**Search of crystals of space group Pmn2_1 that contain sulfur for a crystal of given formation energy**

Using PBEsol in Quantum ESPRESSO, I calculate the formation energy of one candidate at a time, looking among 14 crystals of space group Pmn2_1 that contain sulfur for a value of -0.5808 eV/atom within 0.0400 eV/atom. Earlier calculations give the volume per atom of each candidate:

```json
[
  {"candidate": "TaNb2SbC2S2", "volume per atom (Å³)": 14.346},
  {"candidate": "FeTeS", "volume per atom (Å³)": 16.727},
  {"candidate": "FeSeS", "volume per atom (Å³)": 14.404},
  {"candidate": "GaInS2", "volume per atom (Å³)": 21.308},
  {"candidate": "CdPbS2", "volume per atom (Å³)": 23.594},
  {"candidate": "Li2CdSnS4", "volume per atom (Å³)": 22.252},
  {"candidate": "Mg2TeS", "volume per atom (Å³)": 27.273},
  {"candidate": "In2SeS", "volume per atom (Å³)": 24.275},
  {"candidate": "CrCS", "volume per atom (Å³)": 10.734},
  {"candidate": "RuSO", "volume per atom (Å³)": 11.933},
  {"candidate": "Ba2CdHgS4", "volume per atom (Å³)": 26.396},
  {"candidate": "CuAgSb2S4", "volume per atom (Å³)": 21.243},
  {"candidate": "OsSnS", "volume per atom (Å³)": 17.866},
  {"candidate": "Al2SeS", "volume per atom (Å³)": 24.164}
]
```

Earlier results for crystals of space group Pmn2_1 that contain sulfur show that those with a larger volume per atom mostly have a lower formation energy. I use this to guide the choice.

1. First, FeTeS: -0.3609 eV/atom.
2. That is too high, so I turn to a crystal with a larger volume per atom: CuAgSb2S4, at 21.243 Å³. It gives -0.2452 eV/atom.
3. Against the rule of thumb, CuAgSb2S4 moved the value away from the target. The volume per atom does not decide everything. Since the value is too high, the search moves to Ba2CdHgS4, whose volume per atom is larger at 26.396 Å³. Its result is -1.2952 eV/atom.
4. A linear estimate places the target at about 22.890 Å³ in volume per atom. Among the remaining crystals, Li2CdSnS4 (22.252 Å³) is nearest. Its result is -0.8725 eV/atom.
5. Since the value falls short, I move to a smaller volume per atom and choose GaInS2 (21.308 Å³). The result is -0.5660 eV/atom.

That puts it within the tolerance of the target, so this is the crystal sought, found after five runs.